The objective is a lattice parameter a of 3.9051 Å for Ga2AsP (R3m), to within 0.0020 Å, by adjusting the pressure. Each run is an r2SCAN calculation in VASP. Only the following settings can be evaluated: 0, 0.5, 1, 1.5 and 2 GPa.

The search begins at 0 GPa, which gives 3.9291 Å.

At this stage the result is too high. It is known that pressure usually shortens the lattice parameters. The search therefore moves to 0.5 GPa, where the value is 3.9211 Å.

The linear estimate based on the last two runs is approximately 1.50 GPa. The closest setting that can be used is 1.5 GPa, and it yields 3.9056 Å.

The result agrees with the target of 3.9051 Å within the tolerance, so no further runs are needed.